Calculations with PBEsol in VASP 6.6.1 are used to locate the biaxial strain in the (0001) plane at which PdTe (NiAs type) has a volume per atom of 21.028 Å³, within 0.020 Å³. Calculations are available only at -0.75, 0, +0.75 and +1.5 %.

Beginning at +1.5 %, the calculation returns 21.353 Å³.

So far the value is too high. It is known that stretching a crystal usually gives it more volume. The next run accordingly used +0.75 % and obtained 21.183 Å³.

From a linear estimate through the last two points, the target lies at about +0.07 %. The next run therefore uses 0 % and gives 21.019 Å³.

This lies within the tolerance, and the search ends after three runs.

The following table summarises every run discussed above, listed in the order of execution.

```
strain (%),volume per atom (Å³)
1.5,21.353
0.75,21.183
0,21.019
```